At what share of P replaced by As does EuZn2P2 (P-3m1) have a lattice parameter a of 4.074 Å, within 0.020 Å? PBEsol runs in the unnamed code are used to find out. At 0, 16.7, 66.7, 83.3 and 100 % a run is possible, and at no other setting.

The first run, at 0 %, gives 4.019 Å. Run one took an extreme setting and fell short. Settings on one side are all that is left. Trying 66.7 % gives 4.120 Å.

The last two results, joined by a straight line, point to about 36 %. At 16.7 %, the closest setting, the value is 4.043 Å. No setting hits the target. 16.7 % and 66.7 % are neighbours, and 4.074 Å lies between their results, but neither result is within the tolerance. Closest is 16.7 %, with 4.043 Å. A straight line between the two reaches 4.074 Å at about 37 %.